Protocol: selecting one of the films that contain oxygen by its work function

The question is which of 11 films that contain oxygen has a work function of 5.112 eV, within 0.100 eV. I calculate the work function for one candidate at a time with r2SCAN in the unnamed plane-wave code.

Known values of the mean nearest-neighbour distance, from earlier calculations, for each candidate:

| candidate | crystal structure | film | mean nearest-neighbour distance (Å) |
|---|---|---|---|
| Sr2FeCuSO3(100) | P4/nmm | 3.8 Å | 2.1217 |
| CaRu2O6(11-20) | P-31m | 7.8 Å | 1.9022 |
| MoGeO2(11-20) | R-3m | 4.2 Å | 2.0512 |
| HfVO4(010) | Cmmm | 9.9 Å | 1.9326 |
| Co3Pd2PtSO5(100) | – | 13 Å, S at the surface | 1.9257 |
| LiTiO2(100) | I4_1/amd | 10.2 Å | 1.9825 |
| Ba2LuCu3O6(101) | P4/mmm | 3.6 Å | 1.9949 |
| Sr2VO4(001) | I4/mmm | 18.8 Å | 2.1068 |
| NbO(110) | Pm-3m | 16.8 Å | 2.0821 |
| LaTiO3(100) | Pnma | 8.4 Å | 2.0319 |
| WO2(100) | rutile | 10.0 Å | 1.9225 |

For films that contain oxygen, earlier results show the mean nearest-neighbour distance and the work function mostly moving in opposite directions: a larger mean nearest-neighbour distance, a smaller work function. I choose the candidates with this in mind.

My first calculation is for WO2(100). It gives 5.950 eV.

The value is above the target. I move to LiTiO2(100), whose mean nearest-neighbour distance is larger (1.9825 Å), and obtain 1.921 eV.

Linear estimate from the last two results: the target at a mean nearest-neighbour distance near 1.9350 Å. The closest remaining candidate is HfVO4(010), with 1.9326 Å, and it yields 5.137 eV.

With this crystal the target is met, and I end the search after three runs.